**The biaxial strain in the (001) plane that gives TiSiO4 (Cmmm) a chosen in-plane stress**

At which biaxial strain in the (001) plane does the in-plane stress of TiSiO4 (Cmmm) come to -9.51 GPa, within 0.80 GPa? Calculations with PBE in VASP answer this. Only the settings -2, -1, +1 and +2 % are available for this search.

Starting at -1 %, the calculation gives -4.32 GPa.

The current value is too high. It is known that more stretching needs more tensile stress. This points the search to -2 %, and the run there gives -9.09 GPa. This result is close enough to -9.51 GPa, and the search ends after two runs.